At what biaxial strain in the (100) plane does the strain normal to the plane of CuAg2Sn (Pmn2_1) reach −1.73 %, within 0.20 %? Calculations with MACE-MPA-0 in MACE answer this. Each run must use one of the listed settings. These are -1.6, -0.8, +0.8 and +1.6 %.

At −0.8 %, the first run gives 0.93 %.

Here the result is too high. It is known that a crystal that is stretched in a plane usually gets thinner across it. Following this, we try +0.8 %. It yields −0.89 %.

Draw a straight line through the last two results. It hits the target at about +1.54 %. We run the nearest setting, +1.6 %, and get −1.75 %.

This is within the tolerance. The search ends.